Out of 14 crystals that contain potassium, we want the one with a formation energy of −0.68 eV/atom within 0.10 eV/atom. The formation energy comes from MACE-MPA-0 calculations in MACE, done candidate by candidate.

The following table collects the volume per atom of the candidates from earlier calculations.

```
candidate          volume per atom (Å³)
KMg9Co2 (P6/mmm)                  23.84
KInP2O7 (C2)                      16.82
KHg2 (Imma)                       34.47
KCaNbSnO6 (F-43m)                 13.39
KBaZrNbO6 (F-43m)                 14.43
KNaTa2O6 (Amm2)                   12.86
K3I2Br (P-3m1)                    43.28
K2SnCl6 (P4/mnc)                  30.36
KNa2LiO2 (I4mm)                   17.25
K2TiSb2S6 (P-3)                   26.70
KLaTi2O6 (Fm-3m)                  12.09
K2Si2O5 (I4_1/a)                  16.85
KBaNbPbO6 (F-43m)                 14.98
KInCu2O4 (Amm2)                   13.39
```

For crystals that contain potassium, earlier results show a formation energy that is mostly higher where the volume per atom is larger. We let this guide which candidate to try.

1. First up is KInP2O7, with a result of −2.29 eV/atom.
2. Below target, so we go to K2SnCl6, whose volume per atom is larger at 30.36 Å³. Result: −1.59 eV/atom.
3. The result is below the target. We move to a larger volume per atom and pick KHg2 (34.47 Å³), which gives −0.28 eV/atom.

This search ended without a match. Going by the results so far and the rule that guided the search, the crystal we want should have a volume per atom between 30.36 Å³ and 34.47 Å³, but none of the candidates we have not yet tried falls in that range. The closest we came was KHg2, at −0.28 eV/atom.